Which of these 13 crystals that contain zinc has a band gap of 3.546 eV, within 0.100 eV? To answer that, the candidates were calculated one at a time with LDA (VWN) in FLEUR. The crystal structures themselves had been relaxed beforehand with a different method, PBE.

For each candidate, the mean atomic mass is already known, as listed below.

| candidate | structure | mean atomic mass (u) |
|---|---|---|
| ZnBeO2 | I-42d | 27 |
| Zn2Cd2Te3Se | Pmm2 | 102 |
| ZnTe | zinc blende | 96 |
| ZnIr | NiAs type | 129 |
| Zn3Cd | Pmm2 | 77 |
| Zn7Cu3 | C2 | 65 |
| ScZnTlC2 | P-4m2 | 68 |
| Li6ZnO4 | P4_2/nmc | 16 |
| Mg2Zn3O5 | R-3m | 32 |
| Mn2ZnAg | P4/mmm | 71 |
| MgZnIn4O8 | F-43m | 48 |
| YZnTlC2 | P-4m2 | 77 |
| BaZnPF | P4/nmm | 63 |

Among crystals that contain zinc, a higher mean atomic mass has mostly gone with a smaller band gap in earlier results. I used that to guide the choice.

Starting with BaZnPF, the calculated band gap is 0.259 eV.

Since the value falls short, the next candidate is Li6ZnO4, whose mean atomic mass of 16 u is lower. The result is 3.555 eV.

That is close enough to 3.546 eV, so the search stops with this crystal.